Among 11 crystals of space group Pm, a density of 9.8 g/cm³, within 0.3 g/cm³, is sought. Each candidate is calculated in turn with PET-OMat-S in UPET. Each candidate is listed with its known mean atomic mass:

```
candidate      mean atomic mass (u)
Al3Ga2InTe4S4                 69.56
Ni3Pt5Si6Ge2                  91.58
Al2NiCu4Ag                    59.34
ZrWO5                         50.72
Si5Sn3                        62.07
CoNiRhRu                      80.40
Pd3Pt3Si2Ge                  114.81
Hf3PtSi4                     105.36
SbAs3                         86.63
TaNiIr2Si4                    92.05
Ga2AsP                        61.34
```

Among crystals of space group Pm, those with a higher mean atomic mass have mostly had a higher density in earlier results, and the search uses this. Pd3Pt3Si2Ge is calculated first and gives 12.7 g/cm³. This is too high, so the next candidate has a lower mean atomic mass: TaNiIr2Si4, with 92.05 u. It gives 10.7 g/cm³. Following a linear estimate, the target should lie at a mean atomic mass of about 81.81 u. No remaining crystal is closer to this than CoNiRhRu, at 80.40 u. Its result is 10.6 g/cm³. Too high. Next is a crystal with a lower mean atomic mass: Al3Ga2InTe4S4, at 69.56 u. It gives 4.4 g/cm³. The four runs ended without a result for 9.8 g/cm³. No untried candidate has a mean atomic mass between 69.56 u and 80.40 u, the range in which the results and the search rule place the wanted crystal. The closest was CoNiRhRu, with 10.6 g/cm³.